The question taken up next concerns SrLi4TeC (R3m): which pressure gives it a minimum direct gap of 1.230 eV, to within 0.020 eV? It is settled by calculations with r2SCANh in VASP 6.6.1. Before these calculations, all structures were relaxed with PBE. Calculations are available at 0, 3, 6 and 9 GPa and at no other settings.

We begin at 0 GPa, where the calculation yields 1.056 eV.

The first run was placed at one end of the range of settings, and its result came out too low. Only settings on one side are left to try, so the search moves to 3 GPa, which gives 1.230 eV. With this result inside the tolerance, the search stops here, having taken two runs.